The question here is which share of K replaced by Cs brings the Debye temperature of KH (rock salt) to 223.29 K within 9.00 K, and we address it with PET-OMAD-S in UPET. Runs were possible at 0, 25, 75 and 100 % and at no other settings, which limits the question to these points.

Starting at 100 %, the calculation returns 142.04 K.

With the first run at a limit of the range and its value too low, the search could move in one direction only. It turned next to 25 %, and the result was 219.59 K. This lies within the tolerance, so the search ends here.